Which biaxial strain in the (001) plane brings the density of ZrHf2TiO8 (P-42m) to 7.91 g/cm³, within 0.01 g/cm³, was established by successive MACE-MPA-0 calculations with MACE. Calculations are available only at -1, -0.5, 0, +0.5 and +1 %, so the search is confined to these settings.

The search begins at +0.5 %, where the value is 7.77 g/cm³.

It is known that stretching a crystal usually lowers its density. As the result so far was too low, the search continued with -0.5 %, yielding 7.87 g/cm³.

A straight line through the last two results reaches the target at about -0.90 %. The nearest available setting is -1 %, which gives 7.91 g/cm³.

This is close enough to the target of 7.91 g/cm³, and the search ended after three runs.